The question is which of 9 crystals of space group Amm2 that contain nitrogen has a formation energy of −0.91 eV/atom, within 0.05 eV/atom. The formation energy is calculated for one candidate at a time with SevenNet-0 in SevenNet. From earlier calculations, the following values of volume per atom are available for the candidates:

| candidate | volume per atom (Å³) |
|---|---|
| Ta2VN3 | 10.42 |
| Nb3Mo2C2N3 | 10.96 |
| ZrHfTi6N8 | 10.28 |
| Nb4Cr4CN3 | 11.36 |
| Al2GaBSb3N | 21.57 |
| Ti2Nb3C2N3 | 10.90 |
| Ta2NbVN4 | 10.64 |
| Hf5TaN6 | 11.53 |
| Nb3Mo2CN4 | 10.87 |

Earlier results for crystals of space group Amm2 that contain nitrogen show that those with a larger volume per atom mostly have a higher formation energy. This was used to guide the choice of candidates.

The search is started with Ta2NbVN4. Its formation energy is found to be −0.97 eV/atom. Too low a value is found, so the search moves to a larger volume per atom. For Nb3Mo2C2N3, with 10.96 Å³, −0.52 eV/atom is obtained. With the result above the target, Nb3Mo2CN4 is calculated next, as its volume per atom of 10.87 Å³ is smaller. This yields −0.61 eV/atom. Search outcome: no match. According to the guiding rule and the values computed so far, the wanted crystal should have a volume per atom in the range 10.64 Å³ to 10.87 Å³. No candidate left untested falls within this range. The closest value, −0.97 eV/atom, was given by Ta2NbVN4.